Choice of share of Te replaced by S for a target formation energy of GeSnTeSe (Amm2)

For GeSnTeSe (Amm2), the share of Te replaced by S giving a formation energy of -0.305 eV/atom (within 0.003 eV/atom) is determined by PBEsol calculations in VASP 6.6.1. Calculations are available only at 0, 33.3, 66.7 and 100 %.

Starting at 33.3 %, the result is -0.249 eV/atom. Too high, and the direction is not yet known. A probe at 0 % gives -0.240 eV/atom. The last step went the wrong way, so 100 %, on the other side, is next. It gives -0.304 eV/atom. The result is within tolerance, which ends the search after three runs.